PET-OMAD-S calculations in UPET are used to find the share of In replaced by B that gives InP (zinc blende) a mean nearest-neighbour distance of 2.089 Å. A result within 0.030 Å counts as a match. No setting other than 0, 25, 50, 75 and 100 % is open for a run.

First run: 1.957 Å at 100 %. The first run sat at the edge of the available settings. It came out too low. Settings on only one side are left to try. The run with 50 % gives 2.163 Å.

By a straight line through the last two results, the target lies at about 68 %. 75 % is the nearest setting that can be used. It gives 2.089 Å. The search ends here, after three runs. The result is within the tolerance.